For InGaZnO4 (R3m), the strain along [1-100] under uniaxial stress giving a uniaxial stress of -2.269 GPa within 0.200 GPa is located by calculations with PBEsol in the unnamed plane-wave code. Calculations are available only at the following settings: -1.5, -0.75, +0.75 and +1.5 %.

The first run, at +0.75 %, gives 1.169 GPa. It is known that more stretching needs more tensile stress. As the value was too high, the search moved to -0.75 %, and the result was -1.165 GPa. A linear estimate based on the last two runs points to about -1.46 %, and the nearest available setting, -1.5 %, yields -2.315 GPa. This meets the target within the tolerance. In total, three runs were needed.